The task is to find which of 10 crystals of space group Cmmm has a Debye temperature of 559.9 K, within 10.0 K. The Debye temperature is calculated one candidate at a time with PET-OMat-S in UPET. The table below lists the mean nearest-neighbour distance for each candidate, as known from earlier calculations.

<table>
<tr><th>candidate</th><th>mean nearest-neighbour distance (Å)</th></tr>
<tr><td>CoNiCu2</td><td>2.48</td></tr>
<tr><td>V8N5</td><td>2.01</td></tr>
<tr><td>MnFe7</td><td>2.44</td></tr>
<tr><td>Al6CuPt3Ir2</td><td>2.65</td></tr>
<tr><td>W2MoO9</td><td>1.92</td></tr>
<tr><td>MnFe3</td><td>2.44</td></tr>
<tr><td>TiNbRu2O8</td><td>1.99</td></tr>
<tr><td>Hf4CN</td><td>2.26</td></tr>
<tr><td>TiNb</td><td>2.83</td></tr>
<tr><td>Ta3NbC4</td><td>2.23</td></tr>
</table>

Earlier results for crystals of space group Cmmm show that those with a larger mean nearest-neighbour distance mostly have a lower Debye temperature. That gives a sensible way to choose which candidate to try.

1. The search begins with MnFe7. Its Debye temperature is 463.9 K.
2. Since the value falls short, the next candidate is Hf4CN, whose mean nearest-neighbour distance of 2.26 Å is smaller. The result is 360.4 K.
3. The result for Hf4CN moved away from the target, against the rule of thumb, so the mean nearest-neighbour distance is not all that counts. The search goes on. Since the value falls short, the next candidate is W2MoO9, whose mean nearest-neighbour distance of 1.92 Å is smaller. The result is 588.7 K.
4. A linear estimate from the last two runs gives a mean nearest-neighbour distance of roughly 1.96 Å. The nearest crystal still available is TiNbRu2O8 (1.99 Å), with a result of 563.1 K.

This is close enough to the target of 559.9 K, so the search ends here, after four runs.